The aim is to find which of 12 crystals of two elements has an elastic constant C33 of 570 GPa to within 20 GPa. Candidates are taken one at a time and calculated with PET-OMat-S in UPET 0.3.1. The table below gives the volume per atom for each candidate, taken from earlier calculations.

```
candidate,volume per atom (Å³)
LiAg2 (P-3m1),16.886
HfSe2 (I-42d),35.286
PtS (P4_2/mmc),19.015
Si7Ge (P-4m2),20.769
Ti3W5 (R32),16.367
LiCu2 (I4/mmm),12.136
Nb3W (P4/mmm),17.642
La2O3 (P-3m1),16.588
Nb4C5 (I4/m),12.274
AlRh (NiAs type),14.220
Li9Si4 (P6_3/mmc),14.880
TaN (NiAs type),10.917
```

In crystals of two elements, as earlier results show, the elastic constant C33 mostly decreases as the volume per atom becomes larger. This served as our guide in the search.

First we calculate PtS and obtain 255 GPa.

The result is below the target. We therefore pick LiCu2, whose volume per atom is smaller at 12.136 Å³, and obtain 93 GPa.

LiCu2 did not behave as the rule of thumb predicts, so the volume per atom is not all that counts. The search continues from here. Since the value is too low, the next choice is TaN, with a smaller volume per atom of 10.917 Å³. Its result is 574 GPa.

With 574 GPa, TaN is within tolerance, so it is the answer. In total we needed three runs.